# Which biaxial strain in the (0001) plane sets the minimum direct gap of MgZnO2 (P3m1) to a given value

Calculations with G0W0@PBE in VASP were used to find the biaxial strain in the (0001) plane at which the minimum direct gap of MgZnO2 (P3m1) is 3.41 eV, within 0.01 eV. Before these calculations, all crystal structures were relaxed with PBE. There are no runs outside -2, -1, 0, +1 and +2 %, so intermediate settings cannot be checked.

The initial calculation at +1 % gives 3.38 eV. The value is below target. To find the direction, a second run at 0 % gives 3.41 eV. This meets the target within the tolerance. Total: two runs.